# Matching a target density within a set of crystals that contain tin

Which of 10 crystals that contain tin has a density of 5.263 g/cm³, within 0.070 g/cm³? The density is calculated with GFN1-xTB in tblite 0.8.0 for one candidate at a time.

For each candidate the mean atomic mass is known in advance:

```
candidate   structure  mean atomic mass (u)
Ge13Sn3          P3m1                  81.3
Si9SnC2            Cm                  33.0
Mo3SnSe8         Imm2                  86.5
Si3Ge3SnC        P3m1                  54.1
Si2GeSn2         Imm2                  73.2
Si5Ge5SnC          Cm                  52.9
Si2SnN4            Pm                  33.0
Si4Ge2SnC3      I-4m2                  41.2
Si5Ge3SnC3       P3m1                  42.8
Si5Ge2Sn           Cm                  50.5
```

Among crystals that contain tin, a higher mean atomic mass mostly goes with a higher density, according to earlier results. The search uses this. Candidate 1, Si4Ge2SnC3: density 4.394 g/cm³. Below target. Si3Ge3SnC, whose mean atomic mass is higher at 54.1 u, gives 4.327 g/cm³. Against the rule of thumb, Si3Ge3SnC lies further from the target. So mean atomic mass does not decide alone. The search goes on. Since the result is too low, we look for a higher mean atomic mass. Si2GeSn2 has 73.2 u. Its result is 4.608 g/cm³. The value is too low. Mo3SnSe8, with a higher mean atomic mass of 86.5 u, comes next and gives 7.062 g/cm³. By a linear estimate from the last two results, the target lies at about 76.7 u in mean atomic mass. Next is Ge13Sn3 (81.3 u): 5.253 g/cm³. This crystal satisfies the search for 5.263 g/cm³. Total: five runs.